# Target mean nearest-neighbour distance for Hf2CoNi3Si4 (C222) and the biaxial strain in the (100) plane that gets there

The question is at what biaxial strain in the (100) plane the mean nearest-neighbour distance of Hf2CoNi3Si4 (C222) reaches 2.362 Å, to within 0.001 Å. It is answered by calculations with PBE in VASP. The set-up allows -2.25, -1.5, -0.75 and 0 % only, so any answer has to come from one of these.

The first run, at 0 %, gives 2.381 Å.

Current result too high. Physically, stretching a crystal usually moves its atoms apart. That points towards -1.5 %, which returns 2.362 Å. This meets the target of 2.362 Å to within the tolerance, and the search ends.